The strain normal to the plane of SiO2 (P3_221) as a function of biaxial strain in the (0001) plane: locating the target

The question for SiO2 (P3_221) is at which biaxial strain in the (0001) plane its strain normal to the plane reaches 0.6 %, within 0.1 %. We are answering it with Vashishta calculations in LAMMPS. Only -2, -1, +1 and +2 % are open to us as settings for the runs.

We started at -2 % and got 1.2 %. Our current value is too high, and a crystal that is stretched in a plane usually gets thinner across it. That tells us which side to search, so the next setting was -1 %, giving 0.6 %. That is within the tolerance, so the search ends here after two runs.